Goal of this workflow: among 9 crystals with the zinc-blende structure, find one whose elastic constant C12 is within 1.0 GPa of 52.7 GPa. The candidates are calculated one at a time in VASP at the TPSS level.

Each candidate's volume per atom is known from previous calculations and is listed below.

| candidate | volume per atom (Å³) |
|---|---|
| GaP | 20.6 |
| InAs | 29.3 |
| AlP | 20.7 |
| AlN | 10.6 |
| AlSb | 29.9 |
| AlAs | 23.2 |
| InP | 26.3 |
| GaAs | 23.3 |
| CdSe | 29.8 |

Previous results for crystals with the zinc-blende structure show elastic constant C12 mostly decreasing as volume per atom increases, so the candidates are chosen with that in mind.

1. We start with InP, which gives 46.8 GPa.
2. We need to go up, so we try GaAs, whose volume per atom of 23.3 Å³ is smaller. The calculation gives 44.1 GPa.
3. The result for GaAs moved away from the target, against the rule of thumb, so volume per atom is clearly not the only thing that matters. Since we fell short, the next choice is AlP, with a smaller volume per atom of 20.7 Å³. Its result is 64.1 GPa.
4. From the last two results, a linear estimate gives a volume per atom of about 22.2 Å³. AlAs, at 23.2 Å³, is the closest remaining candidate, and the calculation gives 52.1 GPa.

That matches 52.7 GPa within the tolerance, so this crystal is the one, found after four runs.